Calculations with GLLB-SC in GPAW, done one candidate at a time, were used to find which of 9 crystals that contain hydrogen has an effective hole mass of 0.761 mₑ, within 0.020 mₑ. The structures had been relaxed with r2SCAN beforehand. Earlier calculations give the following band gaps for the candidates:

\begin{tabular}{lrr}
\hline
candidate & structure & band gap (eV) \\
\hline
BaPH & R3m & 2.096 \\
BaSbH & R3m & 1.179 \\
SrPH & R3m & 2.196 \\
PbHCl & P4/nmm & 3.202 \\
SrAsH & R3m & 1.859 \\
SrSbH & R3m & 1.149 \\
CsPbHCO3 & P-6m2 & 2.943 \\
BaAsH & R3m & 1.786 \\
MgHCl & P6\_3/mmc & 6.694 \\
\hline
\end{tabular}

Earlier results for crystals that contain hydrogen show that those with a larger band gap mostly have a larger effective hole mass. That guides the choice here. Starting with CsPbHCO3, the effective hole mass comes out as 0.303 mₑ. Below target, so the next candidate has a larger band gap: MgHCl at 6.694 eV. It gives 1.112 mₑ. Too high, so next a crystal with a smaller band gap: PbHCl (3.202 eV), which gives 0.482 mₑ. Nothing found. Going by the data collected and the rule the search follows, the window for band gap is 3.202 eV to 6.694 eV, and no remaining candidate sits inside it. The nearest value came from PbHCl: 0.482 mₑ.